At which pressure does the lattice parameter a of ZrRu (CsCl type) reach 3.13 Å, within 0.01 Å? Calculations with PET-OMAD-S in UPET answer this. Only 0, 5, 10 and 20 GPa are possible as settings for the runs.

At 0 GPa, the first value is 3.23 Å.

So far the result is too high. It is known that pressure usually shortens the lattice parameters. This points to 10 GPa as the next setting, which gives 3.18 Å.

A straight line through the last two runs reaches the target at about 20.0 GPa. The nearest available setting is 20 GPa, which gives 3.13 Å.

This is within the tolerance. The search is complete.